Finding the biaxial strain in the (100) plane that gives ZrHfTi2N4 (Pmmm) a chosen strain normal to the plane

For ZrHfTi2N4 (Pmmm), the question is which biaxial strain in the (100) plane gives a strain normal to the plane of −1.324 % within 0.200 %. It is answered with SevenNet-l3i5 calculations, run in SevenNet. The choice is limited to -2.4, -1.2, +1.2 and +2.4 %, since these are the only settings at which runs can be made.

The first run, at −1.2 %, gives 0.962 %.
Here the value is too high, and a crystal that is stretched in a plane usually gets thinner across it. This points to +1.2 % as the next setting, which yields −0.931 %.
That step was in the right direction but too small, and the next run is at +2.4 %. It yields −1.773 %.
No setting reaches the target of −1.324 %. The neighbouring settings +1.2 % and +2.4 % give results on either side of it, but neither lies within the tolerance. The closer of the two is +1.2 %, with −0.931 %. A straight line between the two results crosses the target at about +1.8 %.